Suppose we want a crystal with an effective electron mass of 0.389 mₑ, give or take 0.020 mₑ, among 9 crystals of three elements. We calculate the effective electron mass of the candidates one by one with PBEsol+D3, using SIESTA. Before these calculations, the structures had been relaxed with another method, PBEsol.

We begin with what earlier calculations tell us: the minimum direct gap of every candidate, shown in the table below.

| candidate | minimum direct gap (eV) |
|---|---|
| AlGaS3 (Cm) | 1.2 |
| LiPN2 (I-42d) | 4.5 |
| AlInO3 (R3c) | 2.4 |
| GaAlN2 (P3m1) | 2.9 |
| CaCdF4 (C2/m) | 4.5 |
| Ga5InP6 (R3) | 1.2 |
| Cd7HgTe8 (Cm) | 0.6 |
| CaPbF4 (P2_1/m) | 4.9 |
| AlB2N3 (I-4m2) | 3.5 |

A useful guide here comes from earlier results for crystals of three elements. In these, a larger minimum direct gap is mostly found together with a larger effective electron mass, and we chose candidates accordingly. We start with Ga5InP6. Its effective electron mass is 0.163 mₑ. That is too low. The next candidate should have a larger minimum direct gap, so we choose GaAlN2, with 2.9 eV, and obtain 0.231 mₑ. We need to bring the value up, so the next crystal should have a larger minimum direct gap. We pick AlB2N3 (3.5 eV) and get 0.426 mₑ. At this point the search comes to an end. The rule and the results so far call for a minimum direct gap between 2.9 eV and 3.5 eV, but every candidate still untried lies outside that range. The closest value obtained was 0.426 mₑ, for AlB2N3.